## Selecting sheets that contain sulfur by their minimum direct gap: a worked example

Goal: among 10 sheets that contain sulfur, find one whose minimum direct gap is 1.12 eV within 0.02 eV. Method: r2SCAN+D3(BJ)-ATM calculations in the unnamed code, one candidate after another.

The following table gives the mean nearest-neighbour distance of the candidates, taken from earlier calculations.

| candidate | form | mean nearest-neighbour distance (Å) |
|---|---|---|
| MoSeS | single layer | 2.440 |
| GaS | 4 layers | 2.328 |
| WSeS | 4 layers | 2.447 |
| V2Pd3S8 | 2 layers | 2.175 |
| MoS2 | 4 layers | 2.402 |
| HfTeS | single layer | 2.659 |
| ZrS3 | 2 layers | 2.337 |
| ZrHfS4 | single layer | 2.547 |
| NbReMoS6 | 3 layers | 2.399 |
| Sn4Se5S3 | single layer | 2.633 |

Earlier results for sheets that contain sulfur show that those with a larger mean nearest-neighbour distance mostly have a smaller minimum direct gap. This rule guides the choice of the next candidate.

First, GaS is calculated. The result is a minimum direct gap of 2.47 eV. The result is above the target. The next choice is a crystal with a larger mean nearest-neighbour distance: HfTeS, at 2.659 Å. It gives 0.86 eV. From the last two results, a straight line points to a mean nearest-neighbour distance near 2.606 Å. Sn4Se5S3 is nearest among those left, with 2.633 Å, and gives 1.23 eV. The search ends here without a match. From the results so far and the rule that guided the search, the wanted crystal should have a mean nearest-neighbour distance between 2.633 Å and 2.659 Å. None of the untried candidates falls in that range. The closest result was that of Sn4Se5S3, at 1.23 eV.